Target: bulk modulus of Si (diamond) equal to 87 GPa, tolerance 1 GPa. Variable: share of Si replaced by Ge. Method: r2SCAN. Program: the unnamed code. Runs are available only at the following settings: 0, 25, 50, 75 and 100 %.

Run 1, at 75 %: 78 GPa. Since the value falls short of the target and a single point gives no slope, a run at 25 % follows. Result: 91 GPa. A straight line through the two most recent results crosses the target at approximately 40 %. Calculated at 50 %: 84 GPa. 25 % and 50 % are neighbouring settings, and the target of 87 GPa lies between their results. Neither result is within the tolerance. The closer one is obtained with 50 %: 84 GPa. Linear interpolation between the two results reaches the target at about 39 %.